Picking one of the crystals of three elements by its mean nearest-neighbour distance

Take 10 crystals of three elements. We look for a mean nearest-neighbour distance of 2.20 Å, with a tolerance of 0.04 Å. We calculate one crystal after another with WC in Quantum ESPRESSO.

Each candidate comes with a known mean atomic mass. The table shows these values.

| candidate | mean atomic mass (u) |
|---|---|
| Ti2TaSi6 (C222) | 49.47 |
| TlAgI2 (I4/mcm) | 141.51 |
| TiTaC2 (P4/mmm) | 63.21 |
| VMo2N3 (R32) | 47.48 |
| In2AuPd2 (P3m1) | 127.89 |
| SrTiO3 (I4/mcm) | 36.70 |
| TiNbC2 (P4/mmm) | 41.20 |
| CaMg2Bi2 (P-3m1) | 101.33 |
| Ga2MoO6 (P4_2/mnm) | 36.82 |
| Na2WO4 (spinel) | 41.97 |

Among crystals of three elements, earlier results link the two properties. A higher mean atomic mass mostly comes with a larger mean nearest-neighbour distance. That guides the next choice. Take Na2WO4 first. It gives 1.97 Å. The value is below the target. Next comes a crystal with a higher mean atomic mass: TiTaC2, at 63.21 u. Its result is 2.19 Å. That is close enough to the target. This crystal is the one, and it took two runs to find.